Target: a band gap of 0.99 eV, within 0.10 eV. Candidates: 10 crystals that contain nitrogen. Method: LDA in SIESTA, one crystal per run. Before these calculations, all structures had been relaxed with PBE. Each candidate's mean atomic mass is known beforehand and appears in the table below.

| candidate | mean atomic mass (u) |
|---|---|
| Nb3N5 (Cmcm) | 44 |
| ZrTi3N4 (R-3m) | 36 |
| Si5GeN8 (I-4) | 23 |
| YSc2Al2N5 (Immm) | 30 |
| YScAlN3 (I4mm) | 34 |
| AlGa2N3 (Cmc2_1) | 35 |
| Ta5WN6 (P-31m) | 98 |
| Mn9AgIr2N3 (P-3m1) | 69 |
| In5BN6 (Cm) | 56 |
| Y2TaNO8 (Cm) | 42 |

In earlier results for crystals that contain nitrogen, candidates with a higher mean atomic mass mostly showed a smaller band gap. That trend guides the selection here.

Run 1: ZrTi3N4, giving 0.00 eV. To bring the value up toward the target, we try a lower mean atomic mass. Si5GeN8, at 23 u, gives 3.34 eV. That is above the target, so the next candidate should have a higher mean atomic mass: AlGa2N3, whose mean atomic mass is 35 u. It gives 2.63 eV. Based on the results so far and the rule used to guide the search, the crystal we want should have a mean atomic mass between 35 u and 36 u. None of the remaining untried candidates falls in that range. The closest result was that of ZrTi3N4, at 0.00 eV.